## Search over pressure for a target maximum zone-centre phonon frequency without LO shift of LaBO3 (Pnma)

At which pressure does the maximum zone-centre phonon frequency without LO shift of LaBO3 (Pnma) come to 1360 cm⁻¹, within 1 cm⁻¹? I used PBEsol calculations in the unnamed code to find out. My runs can be set up at 0, 1.5, 3 and 6 GPa and nowhere else.

A first calculation at 3 GPa gives 1373 cm⁻¹. That is too high, and one run does not show which way to go, so I made a second run at 6 GPa. It gives 1384 cm⁻¹. A straight line through the last two runs reaches the target at about -0.5 GPa. The nearest setting available is 0 GPa, which gives 1360 cm⁻¹. The result meets the target of 1360 cm⁻¹ within the tolerance, so the search ends after three runs.